This study seeks the biaxial strain in the (001) plane that brings the density of Sc4InN5 (I4/mmm) to 5.10 g/cm³, within 0.01 g/cm³, by means of PBE calculations with VASP. Runs could be performed exclusively at -0.75, 0, +0.75 and +1.5 %, and no intermediate settings were considered.

At +1.5 %, the first result is 5.01 g/cm³.

The current value is too low. As stretching a crystal usually lowers its density, the appropriate next setting is 0 %, for which the calculation returned 5.11 g/cm³.

This falls within the tolerance, and the search is accordingly concluded.